For CrWB8 (C2/m), the mean nearest-neighbour distance should come to 1.797 Å, within 0.002 Å. Calculations with PBE in GPAW determine the biaxial strain in the (100) plane needed. Calculations are available only at the following settings: -4.5, -3, -1.5 and 0 %.

Starting at -1.5 %, the run gives 1.826 Å. The value so far is too high. Since stretching a crystal usually moves its atoms apart, the next run moves to -3 %, which gives 1.811 Å.

Drawing a straight line through the last two results puts the target near -4.4 %. At the nearest setting, -4.5 %, the result is 1.796 Å. That falls within the tolerance, which ends the search. It took three runs in total.